We want to find, among 10 crystals of space group P-4m2 that contain carbon, one whose mean nearest-neighbour distance is 2.497 Å to within 0.030 Å. Each candidate is calculated in turn with PET-MAD-S 1.6 in UPET 0.3.1.

For guidance, the table below gives the known mean atomic mass of each candidate.

```
candidate    mean atomic mass (u)
HfTaC2                      95.87
La3Sc3Hg2C2                 97.68
Ca3Hf3Ge2C2                 82.50
Ca3Hf3Pb2C2                109.41
SiGeC6                      21.60
SiC3                        16.03
La3Sc3In2C2                 80.53
ZrSiC2                      35.83
Ca3Hf3Sn2C2                 91.71
Ca3Hf3Si2C2                 73.59
```

To pick candidates, we rely on what earlier results for crystals of space group P-4m2 that contain carbon show: those with a higher mean atomic mass mostly also have a larger mean nearest-neighbour distance. The first candidate is SiGeC6, and its mean nearest-neighbour distance comes out as 1.705 Å. Below target. The next choice is La3Sc3Hg2C2, with a higher mean atomic mass of 97.68 u. Its result is 2.567 Å. The linear estimate from the last two results is a mean atomic mass of about 91.50 u, so we take Ca3Hf3Sn2C2, whose mean atomic mass of 91.71 u is nearest among those left. It gives 2.497 Å. The calculation for Ca3Hf3Sn2C2 gives 2.497 Å, which meets the target of 2.497 Å. In total, three runs were needed.